Minimum direct gap of YMgScO4 (Aem2) as a function of pressure

This section finds, by HSE06 calculations in the unnamed plane-wave code, the pressure at which the minimum direct gap of YMgScO4 (Aem2) comes within 0.01 eV of 5.33 eV. Lattice parameters and atomic positions come from an earlier relaxation with PBE. Calculations are available only at 0, 3, 6 and 12 GPa.

The first run, at 0 GPa, gives 5.26 eV. Run 1 was placed at a boundary setting and returned a value below the target. All remaining candidates lie on one side of it. The next run, at 6 GPa, returned 5.33 eV. This meets the target within the tolerance. No further runs were made.